The aim is to find, among 11 indium-doped crystals that contain tin, one with a change in volume per atom of -0.286 %, within 0.060 %. We calculate the change in volume per atom for one candidate at a time with r2SCAN in the unnamed code.

The table below lists the distance to the site's neighbours of each candidate, as found in earlier calculations.

| candidate | crystal structure | defect | mean distance to neighbours (Å) |
|---|---|---|---|
| MgSnAsP | I2_12_12_1 | In-doped, cell of 40 atoms | 2.62 |
| SiGe4SnN8 | I-4 | In-doped, cell of 28 atoms | 2.10 |
| Si5Sn | P-3m1 | In-doped, cell of 36 atoms | 2.64 |
| Si2Ge3Sn | P3m1 | In-doped, cell of 24 atoms | 2.58 |
| Ge2SnTe2Se | Cm | In-doped, cell of 24 atoms | 3.10 |
| SiSn5 | P-3m1 | In-doped, cell of 36 atoms | 2.73 |
| Ir5Sn7 | I4mm | In-doped, cell of 36 atoms | 2.78 |
| GeSn3O8 | C2/m | In-doped, cell of 48 atoms | 2.13 |
| CuAgHgSnS4 | I-4 | In-doped, cell of 32 atoms | 2.48 |
| Si3GeSn | R3m | In-doped, cell of 30 atoms | 2.55 |
| SrSnB2O6 | R-3 | In-doped, cell of 40 atoms | 2.14 |

Earlier results for indium-doped crystals that contain tin show that those with a larger distance to the site's neighbours mostly have a smaller change in volume per atom. This helps decide which candidate to try next.

The first candidate is In-doped SrSnB2O6, with a change in volume per atom of 1.159 %. Since that is too high, we pick In-doped Si3GeSn, whose distance to the site's neighbours is larger at 2.55 Å. Its result is -0.267 %. That fits, so the search stops with this crystal.